The aim here is to find the isotropic strain at which CsSnI3 (cubic perovskite) attains a shortest interatomic distance of 3.085 Å, to within 0.005 Å. The answer comes from calculations with LDA, run in the unnamed plane-wave code. Within this study, a crystal can be computed at 0, +0.6, +1.2, +1.8, +2.4 and +3 % only.

At 0 %, the starting point, the calculation returns 3.015 Å.
It is well established that stretching the lattice lengthens the bonds. As the current result was too low, the setting +1.8 % was the sensible next choice, and it returned 3.070 Å.
A straight line through the previous two results meets the target at approximately +2.29 %. Running at the nearest available setting, +2.4 %, gives 3.088 Å.
This meets the target within the tolerance, and three runs were needed in all.